For Li2S (antifluorite), the share of S replaced by O is varied until the volume per atom reaches 8.003 Å³, within 0.400 Å³. Each value comes from AM05 in Quantum ESPRESSO. Only the settings 0, 25, 50, 75 and 100 % are available for runs.

The search begins at 0 %, with a result of 15.323 Å³. 50 % is tried next and gives 11.601 Å³. It was the only direction left, because the first run used an extreme setting and its value was too high. A straight line through the two latest runs hits the target near 98 %, so the next run is at 100 %. It gives 8.136 Å³. The result lies within the tolerance, and the search ends after three runs.

The following table gives every run from this page in the order it was made.

| share replaced (%) | volume per atom (Å³) |
|---|---|
| 0 | 15.323 |
| 50 | 11.601 |
| 100 | 8.136 |